The question is which of 12 crystals of space group P6/mmm has a volume per atom of 13.3 Å³, within 0.6 Å³. We calculate the volume per atom one candidate at a time with PET-MAD-S 1.6 in UPET 0.3.1. The table gives the mean atomic mass of each candidate, which is known in advance.

| candidate | mean atomic mass (u) |
|---|---|
| NaAlAg3 | 74.72 |
| NbAl2 | 48.96 |
| YCd2 | 104.58 |
| RbC8 | 20.17 |
| LaRu3B2 | 77.29 |
| YHg2 | 163.36 |
| CsAu2 | 175.62 |
| NbB2 | 38.18 |
| Sn | 118.71 |
| NbGa2 | 77.45 |
| Hg | 200.59 |
| BaAu2 | 177.09 |

Earlier work on crystals of space group P6/mmm gives a useful rule of thumb: higher mean atomic mass, mostly larger volume per atom. That is what steers the next pick. First up is NaAlAg3, with a volume per atom of 19.3 Å³. Too high. Next is RbC8, whose mean atomic mass is lower at 20.17 u, and it gives 13.4 Å³. This crystal fits the requirement, which wraps up the search after two runs.